The question is which of 8 crystals of space group P321 has a band gap of 7.050 eV, within 0.200 eV. I calculated candidates one at a time using HSE06@PBE in GPAW. Before these calculations, the structures had been relaxed with r2SCAN.

For each candidate the mean atomic mass is already known and given here.

| candidate | mean atomic mass (u) |
|---|---|
| SnSiO4 | 35.1 |
| Si3Sn2C | 55.6 |
| K3Sb2Cl9 | 48.6 |
| SnCO4 | 32.5 |
| SiGeO4 | 27.5 |
| CaCO3 | 20.0 |
| GeSnO4 | 42.6 |
| Si3SnC2 | 37.8 |

Earlier results for crystals of space group P321 show that those with a higher mean atomic mass mostly have a smaller band gap. I used this to guide the choice.

The search starts at Si3SnC2, whose band gap is 1.519 eV. To bring the value up I chose CaCO3, with a lower mean atomic mass (20.0 u). It gives 7.127 eV. This is the crystal I was looking for, so the search ends here.